At which biaxial strain in the (001) plane does the mean nearest-neighbour distance of LiAl (Fd-3m) reach 2.7552 Å, within 0.0020 Å? This question is answered by calculations with r2SCAN in the unnamed code. The setup permits calculations at -2, -1, 0, +1 and +2 %, and no other values can be chosen.

At 0 %, the calculation yields 2.7464 Å. It is known that stretching a crystal usually moves its atoms apart. With the present value too low, the search therefore continues with +2 %, and the result is 2.7660 Å. A straight line through the last two runs reaches the target at about +0.9 %. The nearest available setting is +1 %, which gives 2.7556 Å. With this value the target of 2.7552 Å is met within the tolerance, and the search is finished.